This section finds the strain along [001] under uniaxial stress at which Hf2NbN3 (I4/mmm) has a volume per atom of 11.385 Å³, within 0.020 Å³. The runs use r2SCAN in VASP 6.6.1. Values can be obtained at -2.4, -1.2, 0, +1.2 and +2.4 %, but not in between.

A first run is made at 0 %. The result is 11.288 Å³. So far the value is too low. It is known that stretching a crystal usually gives it more volume. The search therefore moves to +2.4 %, which gives 11.477 Å³. A straight line through the last two points crosses the target at about +1.2 %. The run at +1.2 %, the nearest setting, gives 11.382 Å³. This is within the tolerance. The search ends here.